Calculations with PBEsol in VASP are used to find out at which biaxial strain in the (0001) plane the volume per atom of La2AlFeO6 (R-3) equals 10.73 Å³, to within 0.01 Å³. Only the settings -1, -0.5, 0, +0.5 and +1 % can be computed.

The search starts at +1 %, where the result is 10.93 Å³. The current result is too high. Since stretching a crystal usually gives it more volume, the next setting is chosen on the side that corrects this, which is +0.5 %. It gives 10.86 Å³. A straight line through the last two runs reaches the target at about −0.43 %. The nearest available setting is −0.5 %, which gives 10.72 Å³. This result is within the tolerance, so the search ends here.